# On the pressure at which Na4IrRuO6 (C2) attains a set lattice parameter a

The pressure is to be found at which Na4IrRuO6 (C2) has a lattice parameter a of 5.4617 Å, within 0.0040 Å. Calculations are done with MACE-MPA-0 in MACE 0.3.16. Only the settings 0, 2, 4 and 6 GPa can be used for runs.

The first run is made at 0 GPa. Result: 5.5468 Å. The value so far is too high. Since pressure usually shortens the lattice parameters, 2 GPa was run next. It gave 5.5157 Å.

A straight line through the last two runs reaches the target at about 5.5 GPa. The nearest available setting, 6 GPa, gives 5.4598 Å. The target is reached within the tolerance, and the search is stopped.